Rh2S3 (R-3c): setting the volume per atom by pressure

At which pressure does Rh2S3 (R-3c) reach a volume per atom of 15.8 Å³, to within 0.1 Å³? This is settled by r2SCAN calculations run in GPAW. Runs can be done at 0, 1.5, 3 and 6 GPa only.

At 0 GPa, the first calculation returns 16.4 Å³.

Current result is too high, and pressure lowers the volume per atom. That points to 3 GPa, which comes out at 16.1 Å³.

Drawing a straight line through the two latest results puts the target at about 6.0 GPa, so 6 GPa is used as the nearest available setting. Result: 15.8 Å³.

This meets the tolerance. Search finished.

The table below collects every run so far, in order of execution.

```json
[
  {"pressure (GPa)": 0, "volume per atom (Å³)": 16.4},
  {"pressure (GPa)": 3, "volume per atom (Å³)": 16.1},
  {"pressure (GPa)": 6, "volume per atom (Å³)": 15.8}
]
```